### Finding the strain along [110] under uniaxial stress that gives Zr3HfO8 (P-4m2) a chosen minimum direct gap

The aim is to find the strain along [110] under uniaxial stress at which Zr3HfO8 (P-4m2) has a minimum direct gap of 6.150 eV, within 0.007 eV. Method: HSE06@PBE in GPAW. Before these calculations, each structure was relaxed with r2SCAN. Calculations can be done at 0, +0.8, +1.6 and +2.4 % and at no other setting.

A run at 0 % yields 6.185 eV.

Starting at the extreme setting left a value that is too high. Every remaining setting lies on one side. The next run uses +0.8 % and gives 6.152 eV.

That result is close enough to 6.150 eV. The search stops after two runs.